# Picking one of the films with (010) faces that contain sulfur by its ionisation energy

Which of 12 films with (010) faces that contain sulfur has an ionisation energy of 5.566 eV, within 0.060 eV? We calculate the ionisation energy with PBEsol in the unnamed code, one candidate at a time.

For each candidate, the mean nearest-neighbour distance is already known from earlier calculations. The values are collected in the following table.

```
candidate        crystal structure    film  mean nearest-neighbour distance (Å)
Bi2Sb2Te5S(010)                 Cm   4.3 Å                                2.706
Ag2S3(010)                    Fdd2  12.3 Å                                2.220
PdS2(010)                     Pbca   5.6 Å                                2.154
GeSn4Te2S3(010)                R3m   6.2 Å                                2.616
Cu2GeS3(010)                  Imm2   5.5 Å                                2.199
Mg2SnS3(010)                  Immm  11.0 Å                                2.577
Ag2GeTeS2(010)                Imm2  17.8 Å                                2.365
Sc2TeS2(010)                  Immm   5.1 Å                                2.519
Zn5TeSe2S2(010)               Imm2   4.0 Å                                2.324
Ba2SrS3(010)                  Immm   9.3 Å                                3.038
SrSO3(010)                  P2_1/m  13.1 Å                                1.739
KCSN(010)                     Pbcm  13.1 Å                                1.713
```

Earlier results for films with (010) faces that contain sulfur show that those with a larger mean nearest-neighbour distance mostly have a lower ionisation energy. We use this to guide the choice among the candidates. The search opens with Mg2SnS3(010), whose calculated ionisation energy is 4.477 eV. Too low. The next candidate should have a smaller mean nearest-neighbour distance, so we pick SrSO3(010), with 1.739 Å, and get 5.855 eV. We are too high, which points to a crystal with a larger mean nearest-neighbour distance. With 2.154 Å, PdS2(010) fits, and it gives 5.564 eV. That makes this crystal the one we wanted, and the search is done.